# Search for a specified minimum direct gap in crystals that contain aluminium

Using LDA in GPAW 26.7.0, we calculate the minimum direct gap of 14 crystals that contain aluminium one by one until a value of 1.8 eV, within 0.1 eV, is found. The geometries entering these calculations had been relaxed with r2SCAN. The mean atomic mass of each candidate is already known and is listed below.

| candidate | structure | mean atomic mass (u) |
|---|---|---|
| LaYAl2O6 | P-3m1 | 37.78 |
| Al4SeC2S | I-4 | 30.37 |
| Ga3AlAs4 | P3m1 | 66.98 |
| AlIn3N4 | Cm | 53.43 |
| Al2GaN3 | P-3m1 | 27.62 |
| Mg3Sc2Al3InO12 | Cm | 26.22 |
| AlGaInN3 | P6_3mc | 42.26 |
| YAlO3 | cubic perovskite | 32.78 |
| AlP | P4_2/mnm | 28.98 |
| AlAsS4 | I-4 | 38.36 |
| ScAlGa2N4 | Pm | 33.43 |
| ScAl2InSe6 | Cm | 68.76 |
| AlN | P4_2/mnm | 20.49 |
| YAlN2 | P3m1 | 35.98 |

Earlier results for crystals that contain aluminium show that those with a higher mean atomic mass mostly have a smaller minimum direct gap. This guides the choice of candidates.

The first candidate is ScAl2InSe6, with a calculated minimum direct gap of 1.0 eV.

To raise the result, we select AlIn3N4, with a lower mean atomic mass of 53.43 u. Its value is 0.4 eV.

With AlIn3N4, the result departs further from the target, contrary to expectation. Factors other than the mean atomic mass therefore matter, and we continue. Since the result falls short of the target, the next candidate has a lower mean atomic mass. This is LaYAl2O6 (37.78 u), which gives 3.7 eV.

A straight line through the two most recent results meets the target at a mean atomic mass near 46.79 u. The nearest remaining candidate, AlGaInN3 with 42.26 u, gives 1.0 eV.

Drawing a straight line through the last two points gives a mean atomic mass of about 40.93 u for the target. AlAsS4, with 38.36 u, is the nearest of those left and gives 1.8 eV.

It is the crystal that was looked for, and the search ends here.